# The pressure needed for a chosen lattice parameter b in CuCrO2 (C2/m)

For CuCrO2 (C2/m), which pressure brings the lattice parameter b to 2.88 Å, within 0.01 Å? We calculate it with PBEsol, using VASP. The settings we can actually compute are 0, 5, 10 and 20 GPa, and no others.

The first calculation is at 0 GPa, and it gives 2.96 Å. So far the result is too high. The physics helps here: pressure usually shortens the lattice parameters. Following that, we run 10 GPa and obtain 2.88 Å. This is close enough to 2.88 Å, within the tolerance. The search ends after two runs.